Setting the strain along [11-20] under uniaxial stress to reach a target density in NbB2 (P6/mmm)

At which strain along [11-20] under uniaxial stress does the density of NbB2 (P6/mmm) come to 7.008 g/cm³, within 0.008 g/cm³? We answered this with PBEsol calculations in VASP 6.6.1. Only -2, -1, 0, +1 and +2 % are available as settings for the runs.

The run at 0 % gives 6.972 g/cm³. It is known that stretching a crystal usually lowers its density. The result so far was too low, so the next setting was -2 %. This gave 7.047 g/cm³. The linear estimate is -1.0 %. The nearest setting we can use is -1 %. It gives 7.009 g/cm³. The search stops here, since the result matches 7.008 g/cm³ within the tolerance.